# Finding a crystal with a given surface energy among films that contain gallium

I search 11 films that contain gallium for a surface energy of 1.850 J/m², within 0.060 J/m², calculating each candidate in turn with MACE-MPA-0 in MACE. From earlier calculations I already have the mean nearest-neighbour distance for every candidate:

```
candidate          crystal structure    film  mean nearest-neighbour distance (Å)
Al2GaSb3(010)                     Cm  19.6 Å                                 2.67
Al2GaIn2As5(010)                  Cm   4.1 Å                                 2.47
Cr2GaC(10-10)               P6_3/mmc  12.3 Å                                 2.11
GaAlSb2(010)                      Cm   5.5 Å                                 2.81
LiGaPb2O6(10-10)               P-31m  14.0 Å                                 2.00
Sc2GaInN4(110)                P4/mmm   9.0 Å                                 2.15
AlGaO3(001)                     C2/m  16.8 Å                                 1.84
YGa3Pt(100)                    I-4m2   8.1 Å                                 2.66
InGaZnO4(11-20)                  R3m   6.7 Å                                 1.97
Al2Ga2PdGe(11-20)                R3m   6.4 Å                                 2.56
GaMoAs(100)                     I4mm   8.2 Å                                 2.61
```

In earlier results for films that contain gallium, the surface energy mostly went down when the mean nearest-neighbour distance went up. This guides the search. First I calculate InGaZnO4(11-20) and get 0.978 J/m². The result is below the target. Next is AlGaO3(001), with a smaller mean nearest-neighbour distance of 1.84 Å, which gives 1.869 J/m². That matches the target of 1.850 J/m² within the tolerance, and I stop after two runs.